Searching crystals of space group R3m that contain nitrogen for a given elastic constant C44

The aim is a crystal with an elastic constant C44 of 90.5 GPa, within 7.0 GPa, chosen from 12 crystals of space group R3m that contain nitrogen. Candidates are calculated one by one with PET-MAD-S 1.6 in UPET.

Here is the formation energy of each candidate, as found in earlier calculations.

```
candidate,formation energy (eV/atom)
Ti4TaC2N3,-1.5181
Hg2NF,0.1056
Sc3AlInN5,-1.5633
HfTi4CN4,-1.8076
Hf2Nb2C3N,-1.1057
GaIn6As5N2,-0.1365
VWCN,-0.4272
Al3Ga4As4N3,-0.3525
AlSbPN,-0.0091
ZrHfSiN,-1.1797
TiNbN2,-1.3060
ZrHfGeN,-1.2613
```

Among crystals of space group R3m that contain nitrogen, a higher formation energy has mostly gone with a lower elastic constant C44 in earlier results, so I let that steer the search. Starting with Sc3AlInN5, I get 124.2 GPa. The result is too high. The next candidate should have a higher formation energy, so I take ZrHfGeN, with −1.2613 eV/atom, and obtain 94.3 GPa. This is near enough to 90.5 GPa, and I take this crystal as the one sought.